MACE-MPA-0 calculations in MACE, done one candidate at a time, are used to find which of 12 crystals of space group P2/m that contain niobium has a longitudinal speed of sound within 0.1 km/s of 4.6 km/s. For each candidate, the mean nearest-neighbour distance is available from earlier calculations:

| candidate | mean nearest-neighbour distance (Å) |
|---|---|
| NbMo3 | 2.75 |
| NbCrMo2N4 | 2.13 |
| TiTaNb2C4 | 2.21 |
| Hf6NbVN8 | 2.22 |
| TiNbMo2 | 2.73 |
| ZrNb3 | 2.84 |
| TaNb2VO8 | 1.97 |
| Nb5W | 2.80 |
| HfTiTa4Nb4C10 | 2.23 |
| TiNb3 | 2.83 |
| NbMo | 2.75 |
| TaNbAs4 | 2.62 |

Earlier results for crystals of space group P2/m that contain niobium show that those with a larger mean nearest-neighbour distance mostly have a lower longitudinal speed of sound, and we use this to guide the choice. We start with Nb5W, which gives 4.8 km/s. The result is too high. Going to a larger mean nearest-neighbour distance leads us to ZrNb3 (mean nearest-neighbour distance 2.84 Å), with a result of 4.6 km/s. That is within the tolerance, so the search ends with this crystal.